Using CHGNet 0.3.0 in the chgnet package, we calculate the volume per atom of GaAlSb2 (Pm) at several values of the strain along [010] under uniaxial stress until it reaches 29.849 Å³, within 0.002 Å³. Calculations are available only at -1.6, -0.8, 0, +0.8 and +1.6 %, so the answer has to be chosen from among these settings.

At 0 %, the first run gives a value of 29.832 Å³.

As the value we have is too low, we use the fact that stretching a crystal usually gives it more volume to decide where to go next. This points to +1.6 %, for which the calculation gives 29.850 Å³.

Since this lies within the tolerance of the target value, we stop here, having made two runs in total.

An interpolation between the runs puts exactly 29.849 Å³ at roughly +1.511 %.